Which biaxial strain in its plane gives Ga2In2Se3S (single layer) the required film height

We search for the biaxial strain in its plane that brings the film height of Ga2In2Se3S (single layer) to 5.149 Å within 0.005 Å, using PBEsol in VASP. The setup permits calculations at -1.5, -0.75, 0, +0.75 and +1.5 % and at no other settings.

The first run, at 0 %, gives 5.170 Å. With the value too high and only one run done, we test +0.75 % to find the direction. It returns 5.146 Å. This is close enough to 5.149 Å to meet the tolerance, so no further runs follow.